# Screening crystals that contain arsenic for a given band gap

Target: a band gap of 1.08 eV, within 0.06 eV. Candidates: 12 crystals that contain arsenic. Each is calculated in turn with PBE in GPAW. The calculations use structures relaxed beforehand with PBEsol.

Candidates and their known mean atomic mass:

```
candidate          mean atomic mass (u)
Al5InAs6 (Pmm2)                   58.27
CoAuAs (P-62m)                   110.27
MgCdAs2O7 (C2)                    36.23
Al3SbAs2 (Imm2)                   58.76
Sc2AlAs2P (P-6m2)                 49.62
FeAs (Pnma)                       65.38
Al2GaAs3 (Cc)                     58.08
BaCd2As2 (P-3m1)                 102.40
AlInBiAs (Pmm2)                  106.43
NaMgAs (P4/nmm)                   40.74
GaInAs2 (Pmn2_1)                  83.60
AlSbAsN (P3m1)                    59.42
```

For crystals that contain arsenic, earlier results indicate that the band gap is mostly smaller where the mean atomic mass is higher. The search uses this to decide which candidate to try.

1. First candidate: Al5InAs6, with 1.29 eV.
2. Too high, so the search moves to a higher mean atomic mass. AlSbAsN has 59.42 u and gives 0.00 eV.
3. That is too low. So the next candidate has a lower mean atomic mass: Al3SbAs2, with 58.76 u. It gives 1.07 eV.

That matches 1.08 eV. Search done after three runs.